We sought the pressure at which the lattice parameter a of Si2Ge2SnC (P3m1) reaches 3.1904 Å, within 0.0070 Å, using rev-vdW-DF2 calculations in VASP. Runs are available at 0, 2, 4 and 8 GPa and at no other settings.

We began at 0 GPa, which yields 3.2138 Å. The current value is too high. As pressure usually shortens the lattice parameters, the appropriate next setting is 4 GPa, and this yields 3.1614 Å.

From the last two runs, a linear estimate puts the target at approximately 1.8 GPa. At 2 GPa, the closest available setting, the value is 3.1863 Å. As this falls within the tolerance, the search stops, having taken three runs in total.

All runs described above are summarised below, in the order in which they were performed.

| pressure (GPa) | a (Å) |
|---|---|
| 0 | 3.2138 |
| 4 | 3.1614 |
| 2 | 3.1863 |